To find which of 11 crystals of space group P-3m1 came to a density of states near the Fermi level of 0.367 states/eV per atom, within 0.010 states/eV per atom, candidates were calculated singly in VASP with PW91. All crystals were taken in structures that had already been relaxed with PBE. Each candidate's mean atomic mass had been known before the search and is given here.

```
candidate	mean atomic mass (u)
CoNiAs2	66.9
TaMnP2	74.5
NbMnP2	52.4
Hf4Al2CN	99.2
Ti4Cr2CN	40.2
ZrHf2C3	80.7
Ba2MnCrO6	47.8
WMo3N4	66.0
WMoN2	77.0
VMnP2	42.0
Hf4Cr2CN	105.5
```

The search was guided by a trend seen earlier for crystals of space group P-3m1: where the mean atomic mass was higher, the density of states near the Fermi level was mostly lower.

TaMnP2 was calculated first. Its density of states near the Fermi level was 0.554 states/eV per atom.

Since the value exceeded the target, the next candidate was Hf4Al2CN, with a higher mean atomic mass of 99.2 u. Its result was 0.361 states/eV per atom.

This crystal matched the target of 0.367 states/eV per atom, and the search was ended after two runs.